Question: which of 14 crystals of three elements has a mean nearest-neighbour distance of 1.7507 Å, within 0.0400 Å? The mean nearest-neighbour distance is calculated for one candidate at a time, with PBE in CP2K.

Known mean atomic masses of the candidates:

\begin{tabular}{lrr}
\hline
candidate & structure & mean atomic mass (u) \\
\hline
Al4CoRu & R-3m & 44.7 \\
HfGe5N8 & I-4 & 46.7 \\
Ta2NbSi6 & C222 & 69.3 \\
NbTeS & F-43m & 84.2 \\
ZnNiSb2 & P-3m1 & 91.9 \\
WMoO5 & Amm2 & 51.4 \\
Al2Ge2O7 & C2/c & 28.3 \\
TaMo3As4 & P-6m2 & 96.1 \\
Y2Si2O7 & C2/m & 31.5 \\
Pb2TeSe & P4/mmm & 155.2 \\
NiCuRu & I4mm & 74.4 \\
Ti2SiC & R-3m & 34.0 \\
TaV3C4 & Pm-3m & 47.7 \\
Ru2SiGe & P4/mmm & 75.7 \\
\hline
\end{tabular}

Earlier results for crystals of three elements show that those with a higher mean atomic mass mostly have a larger mean nearest-neighbour distance. This guides the choice.

First candidate: TaMo3As4, with a mean nearest-neighbour distance of 2.5783 Å. The result is above target. Next comes Al2Ge2O7, whose mean atomic mass is lower at 28.3 u, and it gives 1.7621 Å. Match found. The search ends with this crystal.